## Solution: choosing the biaxial strain in the (100) plane that gives Nb3Al7Ru2 (Fmmm) its wanted volume per atom

Sought is the biaxial strain in the (100) plane that brings the volume per atom of Nb3Al7Ru2 (Fmmm) to 15.07 Å³, to within 0.01 Å³, as calculated with PBEsol in SIESTA 5.4.2. Only the following settings are available: -1.5, -1, -0.5 and 0 %.

The first run, at 0 %, gives 15.36 Å³. Here the value is too high. It is known that stretching a crystal usually gives it more volume, so −1 % is chosen next. The run gives 15.16 Å³. From the last two runs, a linear estimate gives about −1.45 %. Of the settings available, −1.5 % is nearest: 15.07 Å³. Here the result meets the target of 15.07 Å³ within the tolerance, and the search is finished.